Here 11 crystals of three elements are checked one at a time for a minimum direct gap of 4.9 eV, to within 0.1 eV, using PBE+SOC in GPAW 26.7.0. All structures had been relaxed with PBEsol before these calculations.

For guidance, here is the known mean atomic mass of each candidate.

| candidate | structure | mean atomic mass (u) |
|---|---|---|
| BaTiO3 | P4mm | 47 |
| ScNbO4 | P-4m2 | 34 |
| ZrSnC2 | P-4m2 | 58 |
| CsCu2I3 | Cmcm | 107 |
| AlIn2P3 | I-4m2 | 58 |
| Y2GaN3 | P3m1 | 48 |
| Al2AsP | R3m | 40 |
| Sc3GaO6 | R3 | 30 |
| Sc2InN3 | P-3m1 | 41 |
| CsAuSe | Cmcm | 136 |
| Al3GaO6 | R3 | 25 |

For crystals of three elements, the mean atomic mass and the minimum direct gap have mostly moved in opposite directions in earlier results. So we pick candidates with that in mind.

1. We start with Sc3GaO6 and get 4.5 eV.
2. The value falls short, so we pick Al3GaO6, with a lower mean atomic mass of 25 u. Its result is 4.9 eV.

This crystal meets the target, and we stop.